**Searching crystals that contain magnesium for a target volume per atom**

We search 12 crystals that contain magnesium for a volume per atom of 14.6 Å³, allowing 0.5 Å³. One candidate at a time is calculated with MACE-MPA-0+D3(BJ) in MACE 0.3.16. Each candidate comes with its mean atomic mass, which is already known:

```
candidate	structure	mean atomic mass (u)
MgZnSe2	P-4m2	61.91
MgZn2O3	Ama2	33.84
Mg2ZnCdO4	R3m	36.30
MgZn3S4	P3m1	43.59
MgZnIn4O8	F-43m	48.35
La2MgO4	I4/mmm	52.30
Mg2CdSn5O8	Pm	55.16
MgZnCd2O4	P3m1	47.31
MgIn2SiO6	P-6m2	37.80
MgZn2Se3	P3m1	65.33
Mg3ZnO4	C2/m	25.29
LaMgScO4	I4mm	38.88
```

Earlier results for crystals that contain magnesium show that those with a higher mean atomic mass mostly have a larger volume per atom. This guides the choice of the next candidate.

We start with Mg2ZnCdO4 and obtain 10.4 Å³.

Too low, so we move to a higher mean atomic mass. For MgZnCd2O4, with 47.31 u, the result is 14.2 Å³.

This crystal is the one sought, and the search ends.